The task is to find the biaxial strain in the (0001) plane at which AlInSbP (R3m) has a strain normal to the plane of -1.19 %, to within 0.10 %. The calculations use SevenNet-l3i5 in SevenNet 0.13.0. Only the following settings are available for runs: -2, -1, +1 and +2 %.

The run at -1 % comes first and gives 0.60 %. Our current result is too high. We know that a crystal that is stretched in a plane usually gets thinner across it, and this tells us to move to +2 %. There the value is -1.14 %. We have reached the target of -1.19 % within the tolerance, which ends the search.